This brief looks for the share of Cd replaced by Zn at which Cd5HgS6 (Pm) has a lattice parameter b of 4.11 Å, to within 0.01 Å. The calculations use Stillinger-Weber and are run with LAMMPS 22 Jul 2025. For reference, the available settings are 0, 20, 60, 80 and 100 %, and no others.

We begin at 100 %, which gives 3.89 Å.

Since the first run already used the outermost setting and fell short, only one side of the range is left to try. With 80 %, the value comes out at 3.95 Å.

A straight line through the last two runs reaches the target at about 27 %. The nearest available setting is 20 %, which gives 4.08 Å.

The last two points define a straight line that meets the target at about 6 %. At 0 %, the closest available setting, the value is 4.13 Å.

The search ends without a match. The target of 4.11 Å lies between the results for 0 % and 20 %, two neighbouring settings, but neither is within the tolerance. The closest is 0 %, with 4.13 Å. A straight line between the two results reaches the target at about 8 %.